Search for the pressure that brings the lattice parameter a of WMoO4 (Cm) to 10.09 Å, within 0.02 Å. The values are calculated with PBE+D3(BJ) in GPAW 26.7.0. The calculations can be done at 0, 1, 2, 3 and 4 GPa and at no other setting.

The first run is at 3 GPa. It gives 9.74 Å.
Because pressure usually shortens the lattice parameters and the current value is too low, the next setting to try is 1 GPa. This yields 9.95 Å.
A straight line through the last two runs reaches the target at about -0.3 GPa. The nearest available setting is 0 GPa. It gives 10.10 Å.
That meets the tolerance, and the search stops after three runs.